The aim here is to find, among 12 crystals of four elements, one with an effective electron mass of 0.436 mₑ to within 0.060 mₑ. Each candidate is calculated in turn using SCAN in GPAW 26.7.0. The crystal structures had been relaxed beforehand with PBEsol.

Each candidate's band gap has been calculated before, and the values are gathered here.

<table>
<tr><th>candidate</th><th>band gap (eV)</th></tr>
<tr><td>CaMgC2O6 (R-3)</td><td>5.822</td></tr>
<tr><td>Ti2GeSnO8 (P-1)</td><td>2.067</td></tr>
<tr><td>Al4Ga2As5P (P3m1)</td><td>1.386</td></tr>
<tr><td>Al2CuAgSe4 (I-4)</td><td>1.407</td></tr>
<tr><td>Al6SbAs3P2 (P31m)</td><td>1.964</td></tr>
<tr><td>BeCdSeS (P3m1)</td><td>1.501</td></tr>
<tr><td>Al2GaBN4 (P3m1)</td><td>3.986</td></tr>
<tr><td>MgTi2GeO6 (R3)</td><td>1.806</td></tr>
<tr><td>Ga2In4As3P3 (Cm)</td><td>0.560</td></tr>
<tr><td>ZrHfGe2O8 (I-4m2)</td><td>4.945</td></tr>
<tr><td>CsPbBrCl2 (P4/mmm)</td><td>1.869</td></tr>
<tr><td>Al2BAs2P (P3m1)</td><td>0.903</td></tr>
</table>

The choice is guided by earlier results for crystals of four elements: those whose band gap is larger mostly have an effective electron mass that is larger.

The search opens with Al2BAs2P, and its effective electron mass is 0.152 mₑ. Too low, so a larger band gap is called for. The next choice is BeCdSeS, at 1.501 eV, and it yields 0.191 mₑ. A linear estimate through the two most recent results gives a band gap of about 5.258 eV. Of the candidates still available, ZrHfGe2O8 lies nearest at 4.945 eV, and its result is 0.524 mₑ. A linear estimate from the last two results points to a band gap near 4.035 eV. The nearest remaining candidate is Al2GaBN4, at 3.986 eV, which yields 0.325 mₑ. Where does this leave the search? Judging by the results and the rule used to choose candidates, the wanted band gap lies between 3.986 eV and 4.945 eV. None of the remaining candidates sits in that window, so the search ends after four runs. The best we found was 0.524 mₑ for ZrHfGe2O8.